**Search among crystals that contain silver for a target formation energy**

The task is to find which of 17 crystals that contain silver has a formation energy of -0.211 eV/atom, within 0.030 eV/atom. The formation energy is calculated for one candidate at a time, with vdW-DF3-opt2 in Quantum ESPRESSO.

The candidates and their known mean atomic mass are listed below.

```
candidate             mean atomic mass (u)
BeAg2PbS4 (I-42m)                    70.02
Zn2GaAgS4 (I-42m)                    54.57
MgZnGaAgS4 (I-4)                     49.44
In4CuAgAs2Te4 (C222)                107.58
BeAg2GeS4 (I-42m)                    53.20
Zn2AlAgSe4 (I-42m)                   72.69
GaCd2AgS4 (I-42m)                    66.33
HfBeAg2S4 (I-42m)                    66.44
GaCd2AgSe4 (I-42m)                   89.79
AgGaS2 (I-42d)                       60.43
BeAg2SnS4 (I-42m)                    58.96
AlAgHg2Se4 (I-42m)                  106.49
GaCd2AgSe2S2 (Fmm2)                  78.06
Mg2GaAgS4 (I-42m)                    44.31
Al2GaAg3S6 (P31m)                    53.30
AgPd2Sn (P4/mmm)                    109.86
AgAu2Sn (P4/mmm)                    155.13
```

For crystals that contain silver, earlier results link mean atomic mass and formation energy. A higher value of one mostly comes with a higher value of the other. The choice of candidates follows this.

The first candidate is Zn2AlAgSe4. Its formation energy comes out as -0.665 eV/atom. The result is too low. So the search turns to a higher mean atomic mass. The choice is In4CuAgAs2Te4, at 107.58 u. Its result is -0.193 eV/atom. The target of -0.211 eV/atom is reached within the tolerance. This crystal is the answer, found after two runs.